**The pressure at which Si5Sn (Imm2) reaches a given maximum zone-centre phonon frequency without LO shift**

Search for the pressure that brings the maximum zone-centre phonon frequency without LO shift of Si5Sn (Imm2) to 424.36 cm⁻¹, within 0.60 cm⁻¹. The values are calculated with MACE-MPA-0 in MACE. The calculations can be done at 0, 0.5, 1 and 1.5 GPa and at no other setting.

The first run is at 1.5 GPa. It gives 435.50 cm⁻¹.

A value that is too high at an end setting leaves one direction open. The search takes that direction. 1 GPa gives 431.57 cm⁻¹.

A straight line through the last two runs reaches the target at about 0.08 GPa. The nearest available setting is 0 GPa. It gives 424.15 cm⁻¹.

The target was 424.36 cm⁻¹. This result is within the tolerance, so the search ends.